We want to find the biaxial strain in the (001) plane that brings the density of TiSnPb2O6 (P2_1/c) to 8.54 g/cm³, within 0.02 g/cm³. The density is calculated with PBEsol, using the unnamed code. Runs are possible at -1.5, 0, +1.5 and +3 % and at no other setting.

The search begins at 0 %. The result is 8.84 g/cm³.

The value so far is too high. Since stretching a crystal usually lowers its density, the next run moves to +3 %, which gives 8.54 g/cm³.

The value falls within the tolerance of the target, which completes the search in two runs.